The goal is a band gap of 1.57 eV, to within 0.05 eV, among 10 crystals that contain nitrogen. Candidates are calculated one after another with LDA in PySCF. The mean atomic mass of each candidate is already known:

```
candidate	structure	mean atomic mass (u)
Ta2WN3	P-6	98
GaInN2	Pmn2_1	53
InAlN2	Pmn2_1	42
Ta2NbN3	P-6	83
AlGaIn2N4	Pm	48
Fe4N	P-43m	47
Ga4Sb3N	Amm2	82
ScAlInN3	P3m1	38
Al4Sb3N	Amm2	61
Sc2InN3	P-3m1	41
```

In earlier results for crystals that contain nitrogen, mean atomic masses and band gaps mostly move in opposite directions: a higher mean atomic mass, a smaller band gap. The selection follows this trend. Starting with GaInN2, the band gap comes out at 0.55 eV. The result is below the target. We move to a lower mean atomic mass and take ScAlInN3 (38 u), which gives 1.57 eV. This crystal is the one sought, and the search ends here.